The aim is the strain along [100] under uniaxial stress at which Si3GeO8 (P2/m) has a band gap of 4.22 eV, to within 0.01 eV. Calculations use r2SCAN+D3(BJ) in VASP 6.6.1. The calculations start from structures already relaxed with PBE. Runs are restricted to -3.6, -2.4, -1.2 and 0 %, and the search is confined to these settings.

Starting at 0 %, the result is 4.17 eV. The first run used the setting at one end of the range, and its result was too low. Only settings on one side remain, so the next run used −2.4 %, which gave 4.30 eV. Drawing a straight line through the last two results puts the target near −0.9 %. The run at −1.2 %, the nearest setting, gives 4.22 eV. Since the result is within the tolerance, the search ends.